## Screening films with (010) faces that contain oxygen by electron affinity

The task is to find which of 13 films with (010) faces that contain oxygen has an electron affinity of 5.7 eV, to within 0.2 eV. We work through the candidates one by one. The calculations use PBEsol in the unnamed code.

The table below lists the band gap of each candidate. These values come from earlier calculations.

```
candidate         crystal structure    film  band gap (eV)
AlAsN2O(010)                     Cc   8.7 Å           2.12
Ga2O3(010)                     Pbcn   7.5 Å           0.98
HfTiO4(010)                      Pc  14.8 Å           2.96
Nb2O5(010)                     Pmmn  12.9 Å           1.24
CaO2(010)                      C2/c   3.5 Å           2.92
Nb2Cu3O8(010)                   P-1   4.8 Å           0.32
Li2O(010)                      Pnma   4.6 Å           2.48
TiSiN2O(010)                     Cc  11.6 Å           1.88
Sc2TiSiO7(010)                   Cm  13.0 Å           3.84
YNbO4(010)                     C2/c  16.4 Å           3.30
BaSrZn2S2O2(010)               Amm2   5.8 Å           1.99
HfSiO4(010)                    Cmmm  13.0 Å           1.53
KClO3(010)                   P2_1/m   8.4 Å           5.04
```

The choice was guided by earlier results for films with (010) faces that contain oxygen. In that group, those with a larger band gap mostly have a smaller electron affinity. The search begins with BaSrZn2S2O2(010). Its electron affinity is 2.8 eV. That value is too low. We move to a smaller band gap and take Nb2Cu3O8(010), whose band gap is 0.32 eV. The result is 7.4 eV. Fitting a straight line to the last two results, we expect the target at a band gap of about 0.94 eV. The best match left is Ga2O3(010), with 0.98 eV. This gives 5.7 eV. This is within the tolerance. So this crystal is the one, found after three runs.